The task was to determine at which strain along [001] under uniaxial stress NbW6 (Fmmm) has a mean nearest-neighbour distance of 2.787 Å to within 0.001 Å. I answered it with GFN1-xTB runs in tblite 0.8.0. In this setup, runs are possible only at -1, -0.5, 0, +0.5 and +1 %.

The first run, at 0 %, gave 2.777 Å.

At this point the result is too low. I know that stretching a crystal usually moves its atoms apart, so the next setting to try is +0.5 %. It gave 2.783 Å.

From a straight line through the last two runs I expected the target near +0.83 %. The run at +1 %, the nearest setting, gave 2.787 Å.

The result lies within the tolerance of the target, so no further runs are needed.